Finding a given maximum gap near the Fermi level among tin-doped crystals

Search among 11 tin-doped crystals for a maximum gap near the Fermi level of 0.722 eV (tolerance 0.100 eV). Each candidate run separately, HSE06 in the unnamed plane-wave code.

Candidates with their distance to the site's neighbours, as calculated before:

<table>
<tr><th>candidate</th><th>crystal structure</th><th>defect</th><th>mean distance to neighbours (Å)</th></tr>
<tr><td>PbTiO3</td><td>P2_1/m</td><td>Sn-doped, cell of 30 atoms</td><td>2.4192</td></tr>
<tr><td>CaAl2O4</td><td>P2_1/m</td><td>Sn-doped, cell of 28 atoms</td><td>2.1563</td></tr>
<tr><td>SiC</td><td>R3m</td><td>Sn-doped, cell of 40 atoms</td><td>2.0671</td></tr>
<tr><td>Ti3PbO7</td><td>P2_1/m</td><td>Sn-doped, cell of 44 atoms</td><td>2.4089</td></tr>
<tr><td>TiFe4Si3</td><td>P4/mmm</td><td>Sn-doped, cell of 32 atoms</td><td>2.4562</td></tr>
<tr><td>ZnS</td><td>P6_3mc</td><td>Sn-doped, cell of 32 atoms</td><td>2.6947</td></tr>
<tr><td>Sr3SiO</td><td>Imma</td><td>Sn-doped, cell of 40 atoms</td><td>3.6150</td></tr>
<tr><td>MgTe</td><td>wurtzite</td><td>Sn-doped, cell of 48 atoms</td><td>3.0683</td></tr>
<tr><td>SiGe9</td><td>I-4</td><td>Sn-doped, cell of 40 atoms</td><td>2.5935</td></tr>
<tr><td>NbGaO4</td><td>C2/m</td><td>Sn-doped, cell of 36 atoms</td><td>2.0459</td></tr>
<tr><td>Zn2AlCuTe4</td><td>I-42m</td><td>Sn-doped, cell of 40 atoms</td><td>2.9015</td></tr>
</table>

The choice of candidates relies on earlier results for tin-doped crystals, in which a larger distance to the site's neighbours has mostly come with a smaller maximum gap near the Fermi level. Run 1, Sn-doped TiFe4Si3: maximum gap near the Fermi level 1.101 eV. Above target. The next candidate, Sn-doped SiGe9, has a larger distance to the site's neighbours of 2.5935 Å and returns 0.788 eV. That meets the target of 0.722 eV, so this crystal is the one looked for. Stopped after two runs.